We now ask which of 13 crystals that contain strontium has a transverse speed of sound of 4.14 km/s, within 0.05 km/s. The transverse speed of sound is calculated with MACE-MPA-0+D3(BJ) in MACE, one candidate at a time. The following table gives the volume per atom for each candidate, as obtained in earlier calculations.

| candidate | structure | volume per atom (Å³) |
|---|---|---|
| SrTiO3 | cubic perovskite | 12.0 |
| Sr2HfGeO6 | Fm-3m | 12.4 |
| SrS | rock salt | 26.8 |
| BaSr2ZrTi2O9 | P-3m1 | 13.1 |
| SrCa2S3 | P-3m1 | 23.9 |
| SrZrO3 | P4/mbm | 14.2 |
| BaSrHf2O6 | Cmcm | 14.2 |
| SrSc2TiO6 | Imm2 | 12.5 |
| Ba2SrSn3O9 | Cmmm | 14.1 |
| SrCa2Se3 | P-3m1 | 27.0 |
| Sr2TiPbO6 | Fm-3m | 13.6 |
| Sr3ZrTi2O9 | P-3m1 | 12.8 |
| Ba2SrZrTi2O9 | P-3m1 | 13.3 |

Among crystals that contain strontium, a larger volume per atom has mostly gone together with a lower transverse speed of sound in earlier results. This helps us decide which candidate to try next.

We start the search with Sr3ZrTi2O9 and obtain 4.43 km/s. We are above the target, and a crystal with a larger volume per atom comes next: SrZrO3, at 14.2 Å³. Its result is 4.11 km/s. So SrZrO3 is the crystal we were looking for, with a value of 4.11 km/s. It took two runs to find it.